We are looking for a crystal among 11 crystals that contain chlorine whose band gap is 4.4 eV, give or take 0.2 eV. Each candidate is calculated separately with AM05 in Quantum ESPRESSO. The crystal structures had been relaxed with PBEsol before these calculations. For every candidate, the mean atomic mass is known beforehand and listed here.

\begin{tabular}{lrr}
\hline
candidate & structure & mean atomic mass (u) \\
\hline
Cs2GaCuCl6 & Fm-3m & 61.2 \\
K5ICl4 & R-3m & 46.4 \\
Ti2NClF2 & Pmmm & 30.5 \\
Li2HSeCl & Imma & 25.9 \\
KClO3 & P2\_1/m & 24.5 \\
Na5BrCl4 & R-3m & 33.7 \\
Li2HClO & Pnma & 13.3 \\
Cs2CdPbCl6 & Fm-3m & 79.8 \\
Cs2SnPbCl6 & P4/m & 80.4 \\
Cs2GaAgCl6 & Fm-3m & 65.6 \\
Cs2GaTlCl6 & Fm-3m & 75.3 \\
\hline
\end{tabular}

We can use a trend from earlier results here. For crystals that contain chlorine, those with a higher mean atomic mass mostly have a smaller band gap.

1. We start with Cs2GaAgCl6, which gives 0.7 eV.
2. To bring the result up, we choose KClO3, whose mean atomic mass of 24.5 u is lower. Its result is 5.4 eV.
3. Drawing a straight line through the last two points, we expect the target near a mean atomic mass of 33.2 u. We pick Na5BrCl4 (33.7 u), the nearest remaining, and get 4.3 eV.

With this result, the crystal we were after has been found.